Which of the crystals that contain zirconium has the wanted density of states near the Fermi level?

Which of 10 crystals that contain zirconium has a density of states near the Fermi level of 0.99 states/eV per atom, within 0.02 states/eV per atom? To answer this, we calculate the density of states near the Fermi level with LDA in GPAW 26.7.0, one candidate at a time.

Earlier calculations already give the mean nearest-neighbour distance of each candidate, as listed in the table below.

```
candidate	mean nearest-neighbour distance (Å)
ZrHfN2 (P-6m2)	2.2415
Li5Zr2 (R-3m)	2.6631
ZrNbC (P2/m)	2.1707
ZrAlNi2 (Heusler)	2.5961
ScZr2C3 (I4/mmm)	2.2990
ZrHfN2 (P4/mmm)	2.2428
Sc2ZrAs2Se2 (Pmmm)	2.6415
ZrC (R-3m)	1.7933
ZrHf3N4 (P4/mmm)	2.2276
ZrPt (CsCl type)	2.8470
```

Earlier results for crystals that contain zirconium show that those with a larger mean nearest-neighbour distance mostly have a higher density of states near the Fermi level, and this guides the choice of candidates.

1. The search starts with ZrHfN2 (P4/mmm), which gives 0.30 states/eV per atom.
2. As the value falls short of the target, a crystal with a larger mean nearest-neighbour distance is chosen next. This is ZrPt, at 2.8470 Å, and the result is 0.98 states/eV per atom.

That is close enough to 0.99 states/eV per atom, and the search ends with this crystal.